Using VASP with PBE, we search for the biaxial strain in the (100) plane at which the mean nearest-neighbour distance of YbScSi2 (Amm2) equals 2.648 Å, allowing 0.001 Å. Runs can be performed at -0.75, 0, +0.75 and +1.5 %, but not at any intermediate setting.

Starting at 0 %, we obtain 2.655 Å. Because stretching a crystal usually moves its atoms apart, a value that is too high points toward −0.75 %. That run gives 2.648 Å. This is within the tolerance, so the search ends here after two runs.